**Searching over the pressure for a wanted mean nearest-neighbour distance in NaCl (rock salt)**

We look for the pressure that brings the mean nearest-neighbour distance of NaCl (rock salt) to 2.6759 Å (tolerance 0.0080 Å), calculating with PBEsol in Quantum ESPRESSO. The available settings are 0, 2, 4 and 6 GPa, and no others.

At 0 GPa, the result is 2.8053 Å. The value so far is too high. Since pressure usually brings the atoms closer together, the next setting to try is 2 GPa. It gives 2.7440 Å. A linear estimate from the last two points puts the target near 4.2 GPa. We run the closest available setting, 4 GPa, and get 2.6976 Å. That was the right way, though not far enough. A run further on, at 6 GPa, gives 2.6601 Å. Between 4 GPa and 6 GPa there are no other settings, and the target of 2.6759 Å lies between their results. Neither result is within the tolerance, so no setting fits. The best we have is 6 GPa, giving 2.6601 Å. A linear estimate places the target near 5.2 GPa.